The task is to find the biaxial strain in the (100) plane that brings the strain normal to the plane of ZrHfS4 (C2/m) to 0.38 % within 0.04 %. I use PBE+D3(BJ) in VASP for each run. Only the following settings can be computed: -1, -0.5, +0.5 and +1 %.

A first run at +1 % yields -0.41 %. So far the value is too low. From physics, a crystal that is stretched in a plane usually gets thinner across it. I therefore continue with -0.5 %, and the result is 0.19 %. From the last two points, a straight line gives roughly -0.98 %. The closest setting I can use is -1 %, and it gives 0.38 %. This satisfies the tolerance, so no further run is needed.